### Search for a specified minimum direct gap in crystals with the rock-salt structure

This section identifies which of 13 crystals with the rock-salt structure reaches a minimum direct gap of 3.33 eV to within 0.20 eV. Each candidate is calculated in turn with G0W0@LDA in ABINIT. Prior to these calculations, the structures were relaxed with r2SCAN. For each candidate, the mean atomic mass is available in advance, as listed below.

```
candidate  mean atomic mass (u)
CaO                       28.04
KI                        83.00
CaS                       36.07
LiBr                      43.42
RbBr                      82.69
KF                        29.05
SrS                       59.84
TlCl                     119.91
ZnO                       40.69
PbSe                     143.09
NaI                       74.95
KBr                       59.50
BaTe                     132.47
```

The choice of candidates follows a trend from earlier results for crystals with the rock-salt structure: a higher mean atomic mass mostly comes with a smaller minimum direct gap. The first candidate is NaI, with a calculated minimum direct gap of 5.50 eV. The value is too high. We therefore turn to TlCl, whose mean atomic mass is higher at 119.91 u, and obtain 3.95 eV. Linear estimation from the last two results points to a mean atomic mass of about 137.89 u. We take PbSe, whose mean atomic mass of 143.09 u is the closest available, and obtain 0.43 eV. From the last two results, a linear estimate suggests a mean atomic mass of about 123.99 u. Among the remaining crystals, BaTe (132.47 u) is closest, and its value is 2.90 eV. No untried candidate has a mean atomic mass in the interval from 119.91 u to 132.47 u, which is where the results and the search rule locate the wanted crystal. The search therefore stops here. The nearest result was that of BaTe, 2.90 eV.